The aim of this search is to find the pressure at which the minimum direct gap of Si2Ge (Imma) reaches 0.820 eV, within 0.005 eV. Each setting is checked by a calculation with PBEsol in GPAW. No runs can be made between the listed settings, which are 0, 1.5, 3, 4.5 and 6 GPa.

A first calculation at 0 GPa yields 0.846 eV. With the starting setting at the edge of what is available and its result above the target, the search can only proceed in one direction. It moves to 1.5 GPa, where the calculation returns 0.820 eV. The result is within the tolerance, so the workflow accepts it and stops the search.